# Matching a desired transverse speed of sound across crystals that contain lutetium

Calculations with UPET 0.3.1 at the PET-OMat-S level are applied to 16 crystals that contain lutetium, one at a time, to find a crystal whose transverse speed of sound is 1.571 km/s within 0.070 km/s. As a starting point, the volume per atom of every candidate is available from earlier calculations, and these values are given in the following table.

| candidate | structure | volume per atom (Å³) |
|---|---|---|
| LuFeBi2O6 | R3 | 14.081 |
| Lu2FeCoC2 | Pmmm | 14.337 |
| LuYMgAl | F-43m | 24.080 |
| LuN | rock salt | 13.428 |
| La3LuS4 | Pm-3m | 24.075 |
| LuInCo2 | Pmma | 17.254 |
| LuTlTe2 | R-3m | 34.256 |
| Lu3ScOs8 | P3m1 | 17.437 |
| LuSc4N5 | I4/m | 11.924 |
| LuGa2Pt | P4/mmm | 18.100 |
| LuScC3N6 | Cm | 11.691 |
| LuScBiP | P2/m | 23.944 |
| LuFe2B2C | I4/mmm | 10.762 |
| LuScBiP | P2_1/m | 23.884 |
| LuY2Cd3 | P-3m1 | 25.852 |
| LuFeNiO4 | R3m | 12.304 |

Earlier results for crystals that contain lutetium show that those with a larger volume per atom mostly have a lower transverse speed of sound, and this trend guided the choice of candidates.

The first calculation, for LuSc4N5, returns 4.995 km/s. The value lies above the target, which points to a candidate whose volume per atom is larger. For LuTlTe2, with 34.256 Å³, the result is 1.549 km/s. As this result meets the target within the tolerance, this crystal is the one being looked for, and the search was complete after two runs.